## How to screen crystals that contain nickel for a target formation energy

Here we look for a crystal with a formation energy of -0.3687 eV/atom, within 0.0200 eV/atom, among 9 crystals that contain nickel. One candidate at a time is calculated with LDA using SIESTA 5.4.2. Before we start, let's look at the mean nearest-neighbour distance of each candidate, as found in earlier calculations.

| candidate | mean nearest-neighbour distance (Å) |
|---|---|
| Al4Ni2CuAg (P4/mmm) | 2.51 |
| Ni3Ag3Sn2 (P-4m2) | 2.64 |
| NiPt3 (Cu3Au type) | 2.68 |
| Zr2Ni (I4/mcm) | 2.65 |
| NiRhAs2Se6 (C2) | 2.44 |
| NiPdIr2Si4 (Pm) | 2.36 |
| BaNiAgP2 (I-4m2) | 2.58 |
| NiPd3 (Cu3Au type) | 2.66 |
| TaNi3 (Pmmn) | 2.47 |

What do earlier results for crystals that contain nickel tell us? Mostly, a larger mean nearest-neighbour distance goes together with a higher formation energy, and we will let this guide the choice.

1. We begin with Al4Ni2CuAg. Its calculated formation energy is -0.3979 eV/atom.
2. This is too low, so a crystal with a larger mean nearest-neighbour distance is taken next: BaNiAgP2, with 2.58 Å. It gives -0.5423 eV/atom.
3. This time the rule of thumb did not hold: BaNiAgP2 took us further from the target. Clearly the mean nearest-neighbour distance is not the only factor, so we go on. Because the result is too low, we choose Zr2Ni, whose mean nearest-neighbour distance of 2.65 Å is larger. Its result is -0.3576 eV/atom.

Here we have found the crystal we wanted, after three runs.